Using PBEsol in VASP, we looked for the biaxial strain in the (001) plane at which the minimum direct gap of HfSi4GeN8 (Pm) comes to 2.833 eV, allowing a deviation of 0.020 eV. Calculations are available only at -2.4, -1.2, 0, +1.2 and +2.4 %, so the answer is limited to these settings.

The search began at -1.2 %, where the value is 2.688 eV.

That falls short of the target. To learn which way to move, we ran a second calculation at 0 %, with a result of 2.823 eV.

The target, 2.833 eV, is thus reached within the tolerance after two runs, and the search ends.